The question is which of 9 crystals of four elements has a band gap of 1.669 eV. A tolerance of 0.070 eV is allowed. Each candidate is calculated one at a time with HSE06 in VASP 6.6.1. The geometry of each crystal was first relaxed with PBEsol.

We already know the mean atomic mass of every candidate. The table lists these values.

| candidate | structure | mean atomic mass (u) |
|---|---|---|
| InCuAsCl | R3m | 72.18 |
| Ru2Os2GeSn3 | P1 | 126.42 |
| Cs2TiBr2Cl4 | Imm2 | 68.37 |
| MgZn3Te2Se2 | P3m1 | 79.20 |
| CaZnCdO3 | P3m1 | 44.31 |
| CsKAg2O2 | Immm | 69.96 |
| MgCd3TeSe3 | P3m1 | 90.76 |
| Mg2ZnCdO4 | P3m1 | 36.30 |
| Al2BAsP2 | P3m1 | 33.61 |

We limit the rule to crystals of four elements. For these, earlier results show that a higher mean atomic mass mostly means a smaller band gap. The next candidate is chosen accordingly.

1. MgZn3Te2Se2 is calculated first. Its band gap is 1.746 eV.
2. Too high. The next candidate needs a higher mean atomic mass. We take MgCd3TeSe3, at 90.76 u. The result is 1.640 eV.

This matches the target of 1.669 eV. The crystal sought is found after two runs.